Selecting crystals that contain scandium by volume per atom

Which of 14 crystals that contain scandium has a volume per atom of 11.09 Å³, within 0.60 Å³? The volume per atom is calculated with r2SCAN in the unnamed plane-wave code, one candidate at a time.

Known values of mean atomic mass for all candidates:

| candidate | mean atomic mass (u) |
|---|---|
| ScAu2 (I4/mmm) | 146.3 |
| Sc5GeTe4 (I4/m) | 80.8 |
| ScAlIn4As4N2 (P3m1) | 71.6 |
| ScGaN2 (Pmmn) | 35.7 |
| LiY6Sc (P-6m2) | 73.2 |
| ScGa2Cu3O6 (C2/m) | 39.3 |
| ScNbPb2O6 (Amm2) | 64.8 |
| ScInN2 (R3m) | 46.9 |
| Ba2ScCu3O7 (Pmmm) | 47.9 |
| Sc3Al2InN6 (Cm) | 32.3 |
| ScGa5N6 (R3) | 39.8 |
| La2ScInO6 (R-3) | 53.4 |
| YScCO (P6_3mc) | 40.5 |
| LiSc2Ir (Heusler) | 72.3 |

Among crystals that contain scandium, a higher mean atomic mass has mostly gone with a larger volume per atom in earlier results. The choice of the next candidate relies on this, within crystals that contain scandium only.

A first calculation for ScAlIn4As4N2 yields 22.70 Å³. Above target, so a lower mean atomic mass is needed. Sc3Al2InN6, at 32.3 u, gives 10.57 Å³. The search stops here, since this crystal meets the target. Total: two runs.